This search determines which of 8 crystals that contain oxygen reaches a minimum direct gap of 2.494 eV within 0.100 eV. The minimum direct gap is obtained with HSEsol in the unnamed plane-wave code, for one candidate per run. The crystal structures were relaxed beforehand with HSE06.

The mean atomic mass of each candidate is already known and is listed below.

| candidate | mean atomic mass (u) |
|---|---|
| ZnGeO3 (R-3) | 37.2 |
| ZrGe2O6 (P-31m) | 36.9 |
| ZnGeO3 (Pnma) | 37.2 |
| ScHfTaO6 (P4_2nm) | 55.6 |
| SnPb3O6 (R-3) | 83.6 |
| Sr2ScBiO6 (R-3) | 52.5 |
| YTaO4 (C2/c) | 55.6 |
| WO3 (Pbcn) | 58.0 |

The choice is guided by earlier results for crystals that contain oxygen: in these, the minimum direct gap is mostly smaller where the mean atomic mass is higher.

The first candidate is YTaO4. Its minimum direct gap is 5.835 eV. To lower the result, SnPb3O6 is chosen, whose mean atomic mass is higher (83.6 u). Its value is 2.513 eV. The search is complete: the crystal sought has been identified after two runs.